Task: find the biaxial strain in the (001) plane at which SrLaCuO4 (Cmmm) has a mean nearest-neighbour distance of 2.0657 Å (tolerance 0.0020 Å). Calculations are run with PBEsol in Quantum ESPRESSO. No settings other than -2.4, -1.6, -0.8 and 0 % can be run.

At −0.8 %, 2.0850 Å is obtained.

The value so far is too high. Since stretching a crystal usually moves its atoms apart, the next setting was taken on the side this indicates: −2.4 %, which gave 2.0643 Å. This meets the target of 2.0657 Å within the tolerance. No further runs were made.